Finding the biaxial strain in the (0001) plane that gives NbB2 (P6/mmm) a desired minimum optical phonon frequency

Calculations with optB88-vdW in CP2K 2026.2 are used to determine the biaxial strain in the (0001) plane at which NbB2 (P6/mmm) reaches a minimum optical phonon frequency of 398.96 cm⁻¹, allowing a deviation of 0.50 cm⁻¹. Calculations are available only at -1.2, 0, +1.2 and +2.4 %, so the answer can be given only in terms of these settings.

Starting at 0 %, the first run returns 400.24 cm⁻¹. Since the result is too high and the direction of change is not yet known, a second run is carried out at −1.2 %, which yields 402.41 cm⁻¹. A straight line through the last two runs reaches the target at about +0.7 %. The nearest available setting is +1.2 %, which gives 399.05 cm⁻¹. Since this agrees with the target of 398.96 cm⁻¹ within the tolerance, no further runs are needed.